The formation energy of 9 crystals that contain calcium is calculated one candidate at a time, with PBE in VASP, until one comes within 0.08 eV/atom of -2.81 eV/atom.

The candidates and their mean nearest-neighbour distances, taken from earlier calculations, are as follows.

```
candidate           mean nearest-neighbour distance (Å)
CaZr2PbO6 (P4/mmm)                               2.2505
Ca2TiSnO6 (Pmm2)                                 2.0259
BaCaF4 (R-3m)                                    2.4474
BaCaYBiO6 (F-43m)                                2.2977
Ca3GeN (Pm-3m)                                   2.6115
Ca4TeCI2 (C2/m)                                  2.7971
Ca6SnPbO2 (Fm-3m)                                2.6330
CaLuAl4Ge4 (P2/m)                                2.6321
CaIrS2O (Cmcm)                                   2.2770
```

Earlier results for crystals that contain calcium show that a larger mean nearest-neighbour distance mostly goes with a higher formation energy. This tendency guided the choice of candidates.

The first candidate is BaCaYBiO6, with a calculated formation energy of -2.31 eV/atom.

The value exceeds the target. The next candidate therefore has a smaller mean nearest-neighbour distance: CaZr2PbO6, at 2.2505 Å, which gives -2.81 eV/atom.

As the result lies within the tolerance, the search ended with this crystal.